# Which of the crystals that contain zirconium reaches a chosen formation energy

Which of 12 crystals that contain zirconium has a formation energy of -3.43 eV/atom, within 0.10 eV/atom? We calculate the formation energy with PBE in GPAW, one candidate at a time.

The table below lists the mean nearest-neighbour distance for every candidate, taken from earlier calculations.

```
candidate     structure  mean nearest-neighbour distance (Å)
ZrHfTi2Mo2N6         Pm                               2.1180
Zr2ZnPt            P4mm                               2.8233
Zr3HfO8           P-42m                               2.0710
ZrTiGe2S8          Immm                               2.3938
ZrMoSi2            R-3m                               2.5564
ZrSbS2             Pmm2                               2.6891
ZrHfNbN3           P3m1                               2.2403
ZrTaGe2            Immm                               2.6944
ZrO2               Pbcn                               2.0491
ZrHf2MoO8          Pmm2                               2.0992
Zr2Ti2Si3Ge          Pm                               2.5605
BaZrSe3        P6_3/mmc                               2.8774
```

The choice of candidates draws on earlier results for crystals that contain zirconium: within this group, a higher formation energy mostly accompanies a larger mean nearest-neighbour distance.

A first calculation, for Zr2Ti2Si3Ge, returns -0.78 eV/atom.

We are above the target and move to ZrO2, whose mean nearest-neighbour distance of 2.0491 Å is smaller. This gives -3.43 eV/atom.

The crystal therefore satisfies the condition, and the search stops here.